### Selecting from films that contain phosphorus by ionisation energy

We search 9 films that contain phosphorus for an ionisation energy of 5.52 eV within 0.04 eV, calculating each candidate separately with WC in Quantum ESPRESSO. All structures use geometries that PBE relaxed beforehand.

The table below shows the band gap of each candidate, as found in earlier calculations.

| candidate | crystal structure | film | band gap (eV) |
|---|---|---|---|
| Al3AsP2(010) | Imm2 | 11.8 Å | 1.0 |
| BP(110) | zinc blende | 8.0 Å | 0.5 |
| Al5As4P(11-20) | R3m | 4.0 Å | 2.0 |
| Hf2P2S(10-11) | P-3m1 | 6.2 Å | 0.5 |
| In2AsP(100) | Pmn2_1 | 8.6 Å | 1.0 |
| AlP(110) | zinc blende | 11.7 Å | 1.2 |
| Al2GaP3(11-20) | P3m1 | 7.8 Å | 1.3 |
| InP(110) | zinc blende | 12.6 Å | 0.9 |
| B2PN(11-20) | P3m1 | 8.7 Å | 0.8 |

For films that contain phosphorus, earlier results link a larger band gap to a higher ionisation energy in most cases, and the choice of the next candidate follows this trend.

First, we calculate AlP(110) and obtain 5.70 eV. Since the value is too high, we move to a smaller band gap and calculate Al3AsP2(010) (1.0 eV), which yields 5.49 eV. With this result inside the tolerance, the search is complete.